This search finds the share of Ge replaced by Si for which the density of LaRu3Ge2 (P6/mmm) equals 9.49 g/cm³ within 0.05 g/cm³. Calculations: PBEsol, GPAW 26.7.0. The available settings are 0, 25, 50, 75 and 100 %. No other settings can be run.

A first calculation at 75 % returns 8.69 g/cm³. That is too low. We need a second point to see the trend and choose 25 %. The result is 9.22 g/cm³.

Right direction, but too short. We continue to 0 % and get 9.48 g/cm³. At 0 %, the value is 9.48 g/cm³, close enough to 9.49 g/cm³. Total: three runs.